# Search over pressure for the target volume per atom of GeBi2Te2S2 (I-4m2)

This memo records a search for the pressure at which GeBi2Te2S2 (I-4m2) has a volume per atom of 27.1 Å³, within 0.2 Å³, using r2SCAN in the unnamed plane-wave code. The set of permitted settings is 0, 2, 4, 6 and 8 GPa. Runs outside this set are not possible.

Run 1 at 0 GPa: 29.9 Å³. The current value is too high. Since pressure lowers the volume per atom, the next run uses 4 GPa. It gives 27.9 Å³. Drawing a straight line through the last two points puts the target near 5.6 GPa. The run at 6 GPa, the closest available setting, gives 27.1 Å³. This is within tolerance of the target, and the search ends.